Our question concerns LiF (wurtzite): what biaxial strain in the (0001) plane brings its minimum optical phonon frequency to 164.7 cm⁻¹, give or take 2.0 cm⁻¹? To find out, we run PBEsol calculations in Quantum ESPRESSO. Only -2, -1, 0, +1 and +2 % are available as settings for the runs, and any answer must be chosen from among them.

At 0 %, where we start, the calculation gives 146.6 cm⁻¹. That is below the target, but one point is not enough to know in which direction to move. A second run at +2 % gives 164.2 cm⁻¹. Since the value now falls within the tolerance, no further runs are needed, and the search finishes after two runs.